### Picking one of the crystals of space group I-4m2 by its shear modulus

We look for a shear modulus of 22 GPa, within 3 GPa, among 11 crystals of space group I-4m2. Each candidate is calculated in turn with PBEsol in Quantum ESPRESSO.

Earlier calculations give the following values of volume per atom for the candidates.

```
candidate	volume per atom (Å³)
InB2P3	15.290
B3PN2	7.599
AlGa2SbAs2	24.592
AlB2P3	14.188
NbGaO4	12.163
MgZn2Se3	23.500
ZrBN2Cl	13.515
GaB2P3	14.079
RbInH4	18.207
ZrHfSiGeO8	11.184
Cd3SeS2	25.928
```

Earlier results for crystals of space group I-4m2 show that those with a larger volume per atom mostly have a lower shear modulus. This guides the choice of the next candidate. The search begins with ZrHfSiGeO8, whose shear modulus is 96 GPa. The result is too high. We move to a crystal with a larger volume per atom, InB2P3 (15.290 Å³), which gives 72 GPa. From the last two results, a straight line meets the target at a volume per atom of roughly 23.844 Å³. Among those left, MgZn2Se3 is nearest with 23.500 Å³, and its result is 22 GPa. The calculation for MgZn2Se3 gives 22 GPa, which meets the target. This took three runs.